The aim was to find the pressure at which the density of AlPt3 (P4/mbm) reached 18.08 g/cm³, within 0.04 g/cm³. This was answered with PBEsol calculations in the unnamed plane-wave code. Runs were possible only at the following settings: -2, -1, 0, 0.3, 0.7, 1.5, 3, 5, 7.5 and 10 GPa.

A first run at 3 GPa gave 17.66 g/cm³.

The next setting, 7.5 GPa, was chosen on the side indicated by the fact that pressure raises the density, as the value so far was too low. It gave 17.95 g/cm³.

A linear estimate from the last two runs put the target at about 9.52 GPa. The run was made at 10 GPa, the nearest available, and gave 18.11 g/cm³.

This was close enough to 18.08 g/cm³, and the search was closed after three runs.

A record of all runs, in the order in which they were performed, is given below.

| pressure (GPa) | density (g/cm³) |
|---|---|
| 3 | 17.66 |
| 7.5 | 17.95 |
| 10 | 18.11 |